Goal for FeSi (P2_13): find the thickness of a film with (001) faces at which its mean nearest-neighbour distance reaches 2.2919 Å, within 0.0008 Å. We calculate this with MACE-MPA-0 in MACE. The available settings are limited to 6.6, 8.8, 11.1 and 13.3 Å, and the answer must be sought among these.

At 13.3 Å the first run comes out at 2.2862 Å. First run was at the edge of the available settings, and the value fell short. That leaves only settings on one side to try. Running 8.8 Å next: 2.2995 Å. The results at 8.8 Å and 13.3 Å fall on either side of the target, so we picked 11.1 Å in between: 2.2915 Å. That is within the tolerance, so the search stops here after three runs.